Here the task was to find, among 8 crystals of the CdI2 type, a crystal with a band gap of 7.4 eV (tolerance 0.2 eV). We worked through them one by one with SCAN calculations in GPAW. We did not relax the structures in these runs. That had been done beforehand with r2SCAN+D3(BJ).

For every candidate the mean atomic mass was on hand from the start, listed in the table below.

```
candidate	mean atomic mass (u)
SiO2	20.03
GeO2	34.88
ZrTe2	115.47
TaS2	81.69
HfO2	70.16
SnO2	50.24
TiS2	37.33
TiSe2	68.60
```

Earlier work on crystals of the CdI2 type had shown that a higher mean atomic mass mostly meant a smaller band gap, so we chose accordingly.

We picked GeO2 to start with, and it came out at 3.9 eV. That was too low, so the next crystal had a lower mean atomic mass. It was SiO2, with 20.03 u, and it gave 7.3 eV. So this crystal was the one, and the search ended.